Finding the pressure at which Bi2SO2 (Pnnm) reaches a target lattice parameter b

To determine at which pressure the lattice parameter b of Bi2SO2 (Pnnm) comes to 11.7081 Å (within 0.0300 Å), we performed a series of AM05 calculations with VASP 6.6.1. Runs can be carried out only at 0, 4, 8, 12 and 16 GPa, with no intermediate settings.

The search starts at 0 GPa with a result of 11.9235 Å.

It is known that pressure usually shortens the lattice parameters. As the value reached so far is too high, the search moves to the side this points to, where 8 GPa gives 11.5650 Å.

According to a linear estimate from the last two runs, the target is reached at about 4.8 GPa. At 4 GPa, the closest available setting, we find 11.7245 Å.

This value is within the tolerance, so the search ends after three runs.

A full record of these runs, arranged in the order in which they were performed, is given in the table that follows.

| pressure (GPa) | b (Å) |
|---|---|
| 0 | 11.9235 |
| 8 | 11.5650 |
| 4 | 11.7245 |